Finding the biaxial strain in the (001) plane that gives Ti2CuS4 (spinel) a chosen in-plane stress

For Ti2CuS4 (spinel), we look for the biaxial strain in the (001) plane that gives an in-plane stress of 1.1 GPa, accepting a deviation of 0.2 GPa. The runs are done with MACE 0.3.16 at the MACE-MPA-0 level. The runs can only be carried out at the following settings: -2, -1, +1 and +2 %.

At −2 %, the first calculation gives −2.4 GPa.

Known from physics: more stretching needs more tensile stress. With the current value too low, the search moves to +1 % and obtains 1.1 GPa.

Since this value is within the tolerance, we stop here, after two runs.